The question was at which biaxial strain in the plane normal to [001] the shortest interatomic distance of SnO (P4/nmm) reached 2.216 Å, within 0.001 Å. We answered it with PBEsol calculations in the unnamed code. The available settings were 0, +0.6, +1.2, +1.8, +2.4 and +3 %. No others could be used.

First we tried +3 %. That gave 2.238 Å. We had a value that was too high. The physics was clear: stretching a crystal usually moves its atoms apart. So +2.4 % came next. Its result was 2.232 Å. We drew a straight line through the last two results. It hit the target near +0.80 %. We ran the closest setting, +0.6 %, and got 2.216 Å. That fell within the tolerance. No further run was needed.